Selecting from crystals that contain copper by longitudinal speed of sound

Out of 11 crystals that contain copper, one with a longitudinal speed of sound of 5.246 km/s is sought, within 0.060 km/s. Each candidate is calculated in turn with PBEsol in the unnamed code. The table below gives the mean atomic mass of each candidate, known in advance.

```
candidate,mean atomic mass (u)
Al3CuAs2Se2 (P-4m2),56.5
Cu4GeTe5 (R-3m),96.5
AlInCu2SeS3 (P1),55.5
In2CuAsS2 (I-4m2),72.0
Al2CuPt (P4/mmm),78.1
TiAlCu (I4mm),46.1
TaCuW2 (P4mm),153.0
CuPd3 (I4/mmm),95.7
AlCuPd2 (Pmma),75.8
TaCu3SeS3 (R3m),68.3
VCu2 (Immm),59.3
```

Earlier results for crystals that contain copper show that those with a higher mean atomic mass mostly have a lower longitudinal speed of sound. This guides the choice of the next candidate. The search starts with TaCuW2, which gives 4.866 km/s. The value lies below the target, so the next candidate needs a lower mean atomic mass. Cu4GeTe5, with 96.5 u, gives 3.943 km/s. This is against the rule of thumb: Cu4GeTe5 lies further from the target. Other factors besides the mean atomic mass matter. The search continues. Since the value is too low, TiAlCu is chosen next for its lower mean atomic mass, 46.1 u. It gives 6.421 km/s. A linear estimate through the last two points gives a mean atomic mass of about 70.0 u. The nearest candidate still untried is TaCu3SeS3, at 68.3 u, and it gives 3.820 km/s. A straight line through the last two results puts the target at a mean atomic mass of about 56.1 u. Of the remaining candidates, Al3CuAs2Se2 comes nearest, with 56.5 u, and gives 5.251 km/s. That matches the target of 5.246 km/s, so this is the crystal sought. The search stops here.